# Finding the biaxial strain in the (001) plane at which Ga5SbAs2P2 (I-4m2) reaches a target density

To find the biaxial strain in the (001) plane that brings the density of Ga5SbAs2P2 (I-4m2) to 4.93 g/cm³ (tolerance 0.01 g/cm³), we ran a series of PET-OMAD-S calculations in UPET. Only the settings 0, +1.2, +2.4 and +3.6 % are accessible in the present set of runs.

Our initial setting of 0 % gives 5.00 g/cm³. At this stage the result was too high. It is known that stretching a crystal usually lowers its density, so +2.4 % was chosen next, giving 4.88 g/cm³. The linear estimate from the last two runs is about +1.4 %. Choosing the nearest setting, +1.2 %, gives 4.94 g/cm³. The result agrees with the target of 4.93 g/cm³ within the tolerance, so the search stopped here.